### Finding the strain along [010] under uniaxial stress that gives TiTaAl4 (Imma) a chosen volume per atom

Let us ask at what strain along [010] under uniaxial stress the volume per atom of TiTaAl4 (Imma) equals 15.91 Å³, allowing a tolerance of 0.02 Å³. The answer comes from calculations with PBEsol, made in VASP. For this question the available settings are -1.5, 0, +1.5 and +3 %, and the answer must be drawn from among them.

The first run, at 0 %, gives 15.69 Å³. It helps here to recall that stretching a crystal usually gives it more volume. The value obtained so far is too low, so the next run uses +3 %, on the side this indicates, and yields 15.90 Å³. That is within the tolerance, and the search stops here.